## Searching among crystals that contain carbon for a given density

Here the question is which crystal among 15 crystals that contain carbon reaches a density of 1.95 g/cm³, within 0.40 g/cm³. We calculate the density candidate by candidate with PBEsol in VASP. Below you find the mean atomic mass of each candidate, taken as known before the search starts.

| candidate | mean atomic mass (u) |
|---|---|
| CaH2Se3CCl (C2/m) | 40.81 |
| NbVC2 (P-6) | 41.97 |
| CaC2 (rutile) | 21.37 |
| SrHfB4C4 (P4/m) | 35.74 |
| Ti2CrC2N (I4mm) | 30.96 |
| GeSn5C6 (P31m) | 61.52 |
| HfTaC (R3m) | 123.82 |
| Ta2VC3 (I4/mmm) | 74.81 |
| Ca3Mg5C16 (Fmmm) | 18.08 |
| FeSe3C (R-3c) | 60.95 |
| Nb2Al3C4 (P6_3/mmc) | 34.98 |
| GaC2N (P222_1) | 26.94 |
| Cr4AlPbC2 (P-6m2) | 58.27 |
| TiC3O8 (Cmmm) | 17.66 |
| NbSiSnC (Pmm2) | 62.93 |

Since earlier results for crystals that contain carbon show that those with a higher mean atomic mass mostly have a higher density, we let the mean atomic mass guide our choice. The calculation for HfTaC, our first candidate, yields 13.98 g/cm³. Since we are above the target, the next candidate should have a lower mean atomic mass. We choose CaC2, whose mean atomic mass is 21.37 u, and get 2.11 g/cm³. That makes this crystal the one sought, and no further candidates need to be checked.